Among 16 crystals that contain iridium, I searched for one with a mean nearest-neighbour distance of 2.64 Å, within 0.02 Å. The calculations used PBEsol in GPAW 26.7.0, one candidate per run. Below is the mean atomic mass of each candidate, known before the search.

| candidate | mean atomic mass (u) |
|---|---|
| TaNbIr2 (P4/mmm) | 164.6 |
| Co2Ir (CdI2 type) | 103.4 |
| Ti3Ir3Si2Ge (P-62m) | 94.3 |
| CoIr2Ru3 (P-3m1) | 124.4 |
| Ni3IrSi3Ge (Pm) | 65.6 |
| CoIrRu2 (P-6m2) | 113.3 |
| NiIrSiGe (P4mm) | 87.9 |
| YCo3Ir2 (P6/mmm) | 108.4 |
| CoIr3 (Cu3Au type) | 158.9 |
| AlCoCuIr (F-43m) | 85.4 |
| PtIr9 (P-6m2) | 192.5 |
| NiIrSiGe (Pmc2_1) | 87.9 |
| Ti5Ir3 (P4/mmm) | 102.0 |
| Ga12Co3Ir (Amm2) | 75.4 |
| Rh2IrSn (I4/mmm) | 129.2 |
| Ir3Se8 (R-3) | 109.9 |

The choice was guided by earlier results for crystals that contain iridium. In those, a higher mean atomic mass mostly came with a larger mean nearest-neighbour distance.

The first candidate is Ir3Se8. Its mean nearest-neighbour distance comes out as 2.47 Å.

This falls short. CoIr3 has a higher mean atomic mass, 158.9 u, so I tried it next. It gives 2.65 Å.

That matches the target of 2.64 Å. The search ends with this crystal, after two runs.